For CuWO4 (P-1), we searched for the strain along [010] under uniaxial stress at which the uniaxial stress equals -1.4 GPa to within 0.1 GPa, using PBE as implemented in VASP. Only the settings -1, -0.5, +0.5 and +1 % are accessible in these calculations.

The first run, at +0.5 %, gives 0.7 GPa. Our value is too high. We know that more stretching needs more tensile stress, so the next setting to try is -0.5 %, and it yields -0.7 GPa. The linear estimate based on the last two runs is about -1.00 %. At -1 %, the nearest setting available, the result is -1.4 GPa. That result lies within the tolerance, so the search stops after three runs.